Which of 9 crystals that contain tellurium has a volume per atom of 31.75 Å³, within 0.50 Å³? To answer this, the volume per atom is calculated for one candidate at a time with PBEsol in CP2K.

The mean atomic mass is already known for every candidate and is listed below.

| candidate | mean atomic mass (u) |
|---|---|
| Cr3Ag2TeSe6 (P-62m) | 81.1 |
| Sr4Te3Se (Pm-3m) | 101.5 |
| Cr3Ag2TeSe5S (P31m) | 77.2 |
| HfSnTe4 (Imma) | 134.6 |
| In2TeS (Fmmm) | 97.3 |
| MgHgTe2 (P4/mmm) | 120.0 |
| LiInTe2 (I4/mcm) | 94.2 |
| Cd2TeSe (P3m1) | 107.8 |
| Na2Te (P6_3/mmc) | 57.9 |

For crystals that contain tellurium, earlier results indicate that the volume per atom is mostly larger where the mean atomic mass is higher. This trend guides the choice.

The first candidate is LiInTe2, with a calculated volume per atom of 28.52 Å³.

Since the result falls short of the target, the next candidate is Cd2TeSe, with a higher mean atomic mass of 107.8 u. Its result is 31.78 Å³.

That crystal meets the target of 31.75 Å³, and the search stops here.